## The share of Al replaced by Ga that gives Al2InN3 (Cm) a chosen effective hole mass

At what share of Al replaced by Ga does the effective hole mass of Al2InN3 (Cm) come to 0.49 mₑ, within a tolerance of 0.02 mₑ? Calculations with PBE in VASP are used to find out. Calculations for this entry are available only at 25, 50, 75 and 100 %.

At 25 %, the starting point, the calculation yields 0.58 mₑ.

Too high at the extreme setting, so the next run moves inward. At 50 % the result is 0.48 mₑ.

With this the result falls inside the tolerance, so no further runs are needed.

If one interpolates between the runs, the point where the value is exactly 0.49 mₑ lies near 47.5 %.